**Adjustment of biaxial strain in the (10-10) plane toward a set minimum direct gap for ScGa2InO6 (P-3m1)**

At which biaxial strain in the (10-10) plane does the minimum direct gap of ScGa2InO6 (P-3m1) come to 2.53 eV, within 0.01 eV? This was answered with PBEsol calculations in VASP 6.6.1. Runs were possible only at -3, -2, -1 and 0 %.

At 0 %, the first run gave 2.30 eV. The search opened at an extreme setting. The value there was under the target, so the next run moved inward to −2 %, which yielded 2.46 eV. A linear estimate from the last two runs put the target near −2.9 %. The run at −3 %, the closest setting available, gave 2.53 eV. That met the target of 2.53 eV within the tolerance, which closed the search.